Which of 8 films that contain magnesium has a surface energy of 1.2 J/m², within 0.1 J/m²? To answer this, we calculate the surface energy of one candidate after another with PET-OMAD-S in UPET 0.3.1. Earlier calculations provide the mean nearest-neighbour distance for every candidate. These values are collected below.

```
candidate         crystal structure    film  mean nearest-neighbour distance (Å)
MgPb(100)                      C2/m   5.5 Å                                 3.12
MgO(10-10)                 wurtzite  11.4 Å                                 1.94
BaMgSi(100)                  P4/nmm   4.6 Å                                 2.84
Mg2Cd3Te5(11-20)                R3m   4.6 Å                                 2.73
Mg5In(10-10)                  P-62m  19.2 Å                                 3.12
MgCu3(11-20)                   R-3m   5.4 Å                                 2.46
Mg2SiSnN4(100)                  I-4   4.7 Å                                 1.90
MgHfN2(110)                   I-42d   5.1 Å                                 2.00
```

The choice is guided by a tendency seen in earlier results for films that contain magnesium: a larger mean nearest-neighbour distance mostly goes with a lower surface energy.

We begin with Mg2SiSnN4(100), for which the calculation gives 1.6 J/m². Too high a value calls for a larger mean nearest-neighbour distance. The next candidate is MgCu3(11-20), at 2.46 Å, and it yields 1.2 J/m². The value is within the tolerance of the target, and this crystal is the one sought.